# Share of Mg replaced by Zn needed for a target lattice parameter a in MgCN2 (R-3m)

The share of Mg replaced by Zn giving MgCN2 (R-3m) a lattice parameter a of 3.2635 Å (within 0.0010 Å) is sought. Each run uses r2SCAN in the unnamed code. Runs are available only at 0, 25, 50, 75 and 100 %.

Start at 25 %. Result: 3.2560 Å.

Below target, direction unknown from one point. Second run at 0 % gives 3.2640 Å. That meets the tolerance. No further runs needed.